To find the strain along [110] under uniaxial stress at which the mean nearest-neighbour distance of ScAlN2 (P4/mmm) comes to 2.143 Å (within 0.001 Å), I ran PBEsol calculations in ABINIT 10.8.3. Keep in mind that calculations could only be done for 0, +1.2, +2.4 and +3.6 %.

First try: 0 %, which gives 2.148 Å. With the first run at the end of the range already too high, the search could only move one way. Running +1.2 % gave 2.142 Å. That is within tolerance of the target, so the search stops here.